The aim is to find, among 10 germanium-doped crystals that contain phosphorus, one whose maximum gap near the Fermi level is 1.39 eV within 0.04 eV. Candidates are done one at a time, with r2SCAN in the unnamed code. The distance to the site's neighbours of each candidate is known from earlier calculations. The table lists it.

```
candidate     crystal structure                                                                 defect  mean distance to neighbours (Å)
Al4GaInAs2P4                 C2                                             Ge-doped, cell of 36 atoms                             2.48
CdSiP2                    I-42d                                             Ge-doped, cell of 32 atoms                             2.33
Li2PNO2                  Cmc2_1                                             Ge-doped, cell of 36 atoms                             1.79
Al4SbAsP2                    Pm                                             Ge-doped, cell of 32 atoms                             2.44
Ga3In4AsP6                   Cm                                             Ge-doped, cell of 28 atoms                             2.52
Mg2InPN4                 Pmn2_1                                             Ge-doped, cell of 64 atoms                             1.89
GaInAsP                    C222    Ge-doped, −2.4% biaxial strain in the (110) plane, cell of 32 atoms                             2.46
Ga3InP4                    Amm2                                             Ge-doped, cell of 32 atoms                             2.46
AlInAsP                     R3m     Ge-doped, +3% biaxial strain in the (0001) plane, cell of 28 atoms                             2.56
Ga2InP3                      Cm  Ge-doped, −3.6% biaxial strain in the (11-20) plane, cell of 24 atoms                             2.44
```

The candidates are germanium-doped crystals that contain phosphorus. In earlier results for such crystals, a larger distance to the site's neighbours mostly went with a smaller maximum gap near the Fermi level. This rule guides the search.

Ge-doped AlInAsP goes first and gives 1.26 eV.

This is below the target. A candidate with a smaller distance to the site's neighbours is needed, and Ge-doped Al4GaInAs2P4 (2.48 Å) is chosen. It gives 1.40 eV.

This is the crystal sought. The search took two runs.